The task is to identify which of 8 crystals of four elements has a maximum zone-centre phonon frequency without LO shift within 20.0 cm⁻¹ of 799.3 cm⁻¹, calculating the maximum zone-centre phonon frequency without LO shift with SevenNet-0 in SevenNet 0.13.0 for one candidate at a time.

Earlier calculations already provide the mean nearest-neighbour distance for each candidate. These values are:

```
candidate	mean nearest-neighbour distance (Å)
ZrHfTi2N4 (P4mm)	2.1122
BaHf2SnO6 (P4/mmm)	2.2542
Na2TaNbS6 (R3)	2.3919
Ti4CrFe2Pt (R3m)	2.5592
Th2BiPTe2 (P-4m2)	3.1702
Sr2CaZr2O7 (I4mm)	2.1912
TiCrCN (R3m)	2.0553
LaTaFe4Si4 (C2/m)	2.3399
```

Among crystals of four elements, a larger mean nearest-neighbour distance has mostly gone with a lower maximum zone-centre phonon frequency without LO shift in earlier results, and the search uses this as a guide.

First, Na2TaNbS6 is calculated. Its maximum zone-centre phonon frequency without LO shift is 459.2 cm⁻¹. Below target, so the search moves to TiCrCN, with a smaller mean nearest-neighbour distance (2.0553 Å), and obtains 795.9 cm⁻¹. With this result the crystal in question is found, after two runs.